In this part we want to find the shear strain between [100] and [001] at which the mean nearest-neighbour distance of AlBN2 (P-4m2) reaches 1.6759 Å, within 0.0007 Å. To answer this we ran calculations with LDA in GPAW 26.7.0. The calculations could be done at 0, +1.2, +2.4 and +3.6 % only.

We started at 0 % and got 1.6803 Å. The value from the first run, at the extreme setting, was too high. With only one direction left to go, we moved on to +2.4 %. This run gave 1.6708 Å. From a straight line through the last two runs we expect the target at about +1.1 %. The nearest setting is +1.2 %, giving 1.6755 Å. We stopped here, since this result is within the tolerance. In total the search took three runs.